### Finding the biaxial strain in the (001) plane at which SiO2 (rutile) reaches a given band gap

Which biaxial strain in the (001) plane gives SiO2 (rutile) a band gap of 4.72 eV, within 0.03 eV? Runs with LDA (VWN) in FLEUR MaX-R8.1 settle the question. Before these calculations, the structures had been relaxed with PBE. Calculations are available only at the following settings: -2, -1, 0, +1 and +2 %.

The run at 0 % comes first and gives 5.01 eV.

The result lies above the target, and one run cannot show which way to move. The run at +2 % gives 4.74 eV. The value falls inside the tolerance around the target, 4.72 eV, and the search ends.